At which pressure does the Debye temperature of ScS (rock salt) reach 528.01 K, within 2.00 K? We answer this with PBEsol calculations in Quantum ESPRESSO. We can run the calculations only at 0, 2.5, 5 and 7.5 GPa.

Starting at 0 GPa, we obtain 515.64 K. We begin at the edge of the range and get a value that is too low. This leaves one direction open, so we continue with 2.5 GPa and obtain 528.78 K. The result falls within the tolerance, and we stop after two runs. Between the runs, an interpolation puts exactly 528.01 K at about 2.35 GPa.